We want to find, among 12 crystals that contain lead, one with a mean nearest-neighbour distance of 2.383 Å (within 0.030 Å). Each candidate is calculated in turn using r2SCAN in VASP 6.6.1. The mean atomic mass is already known for every candidate, as listed below.

| candidate | structure | mean atomic mass (u) |
|---|---|---|
| ZrNbPb2O6 | P4/mmm | 69.45 |
| ZnPb3S4 | Pm-3m | 101.90 |
| BaZr2PbO6 | Cm | 62.30 |
| PbBrCl | Cmmm | 107.52 |
| SrPb3O4 | Pm-3m | 96.65 |
| RhPbAsP | P3m1 | 104.00 |
| CsPbI3 | Pnma | 144.16 |
| Hg2Pb4SeS5 | P3m1 | 122.44 |
| Si3Ge4Sn8Pb | P3m1 | 95.73 |
| Zn5PbSe3S3 | Cm | 72.27 |
| TaPb2BiO6 | C2/m | 90.03 |
| K2CuPbBr6 | Fm-3m | 82.84 |

Among crystals that contain lead, the earlier results show a trend: a higher mean atomic mass mostly comes with a larger mean nearest-neighbour distance. This tells us where to look.

I started with Si3Ge4Sn8Pb, whose mean nearest-neighbour distance comes out as 2.599 Å. Since the result is too high, I moved to a crystal with a lower mean atomic mass, namely K2CuPbBr6 (82.84 u), which gives 2.862 Å. The rule of thumb fails for K2CuPbBr6, whose result is further off. The mean atomic mass is only part of the picture, so the search continues. Since the result is too high, I moved to a crystal with a lower mean atomic mass, namely BaZr2PbO6 (62.30 u), which gives 2.165 Å. A linear estimate based on the last two results points to a mean atomic mass of around 68.72 u. I took ZrNbPb2O6, whose mean atomic mass of 69.45 u is closest, and got 2.210 Å. This is too low. Going to a higher mean atomic mass leads to Zn5PbSe3S3, at 72.27 u, which gives 2.396 Å. With this result the crystal counts as a match for 2.383 Å, and no further candidates need to be checked.